Selecting among crystals that contain rubidium by band gap

Among 11 crystals that contain rubidium, we want the one whose band gap lies within 0.300 eV of 6.881 eV. We calculate the band gap for one candidate at a time with PW91, using SIESTA. For each candidate we already have the formation energy from previous calculations, as listed here:

| candidate | structure | formation energy (eV/atom) |
|---|---|---|
| Rb2Ti2Cu2PN3 | Fmm2 | -0.7251 |
| CsRbZrF6 | P3m1 | -3.7166 |
| Rb4AgCl5 | Immm | -1.9213 |
| RbAgCl2 | P-3m1 | -1.3150 |
| Cs2Rb2Se3S3 | Cm | -0.9826 |
| RbW3 | Fm-3m | 1.9813 |
| Rb2Ti2Au2PN3 | Fmm2 | -0.5696 |
| Rb2SnF6 | P-3m1 | -2.8430 |
| Rb2K2Se3S3 | Cm | -0.9204 |
| RbLaCuO3 | Imm2 | -1.9032 |
| Rb2ZrF6 | P-3m1 | -3.7069 |

For crystals that contain rubidium, previous results indicate that the band gap mostly falls as the formation energy rises: a higher formation energy tends to mean a smaller band gap. The choice of candidate follows this trend.

Starting with Cs2Rb2Se3S3, we obtain 0.875 eV. Too low. We move to a crystal with a lower formation energy, namely CsRbZrF6 (-3.7166 eV/atom), which gives 6.806 eV. This is close enough to the target, and the search among the candidates ends here after two runs.